The question was which of 12 phosphorus-doped crystals has a change in volume per atom of 3.4 %, within 0.2 %. I calculated the change in volume per atom one candidate at a time with MACE-MPA-0+D3(BJ) in MACE.

I have listed the distance to the site's neighbours for every candidate below, as known from earlier calculations.

| candidate | crystal structure | defect | mean distance to neighbours (Å) |
|---|---|---|---|
| SnS2 | P6_3mc | P-doped, cell of 24 atoms | 2.544 |
| BiSbTe2S | R3m | P-doped, cell of 35 atoms | 2.895 |
| GeC | P3m1 | P-doped, cell of 30 atoms | 2.250 |
| PtSn2S6 | C2/m | P-doped, cell of 27 atoms | 2.492 |
| PtS2 | CdI2 type | P-doped, −0.8% biaxial strain in the (0001) plane, cell of 27 atoms | 2.375 |
| WMoTe2S2 | P3m1 | P-doped, cell of 24 atoms | 2.424 |
| MoTeSe | P-6m2 | P-doped, cell of 24 atoms | 2.419 |
| Cu2ZnSnS4 | Pmn2_1 | P-doped, cell of 32 atoms | 2.274 |
| WSnSeS3 | P3m1 | P-doped, cell of 24 atoms | 2.433 |
| PtSnS4 | P3m1 | P-doped, cell of 24 atoms | 2.370 |
| GaN | wurtzite | P-doped, cell of 36 atoms | 2.199 |
| MoSe2 | P6_3/mmc | P-doped, cell of 24 atoms | 2.413 |

The guide here was a trend from earlier results for phosphorus-doped crystals, in which a larger distance to the site's neighbours mostly comes with a smaller change in volume per atom.

P-doped WSnSeS3 came first and gave −2.7 %.

That is too low, so the next candidate needed a smaller distance to the site's neighbours: P-doped GaN, with 2.199 Å. It gave 3.7 %.

A linear estimate from the last two results gives a distance to the site's neighbours of about 2.210 Å. The nearest candidate still left was P-doped GeC (2.250 Å), which gave 3.5 %.

This one fits, and the search ended after three runs.